## The volume per atom of Ta5MoC3N3 (P3m1) as a function of strain along [11-20] under uniaxial stress

The aim is to find the strain along [11-20] under uniaxial stress that brings the volume per atom of Ta5MoC3N3 (P3m1) to 10.50 Å³, within 0.01 Å³. Each run is a PBEsol calculation in VASP. For reference, the available settings are -2, -1, 0, +1 and +2 %, and no others.

Starting at 0 %, the calculation gives 10.55 Å³.

It is known that stretching a crystal usually gives it more volume. With the current value too high, the next setting to try is -2 %, which yields 10.44 Å³.

From the last two runs, a linear estimate gives roughly -0.9 %. The next run is at -1 %, the nearest available setting, with a result of 10.50 Å³.

With 10.50 Å³ at -1 %, the target is met.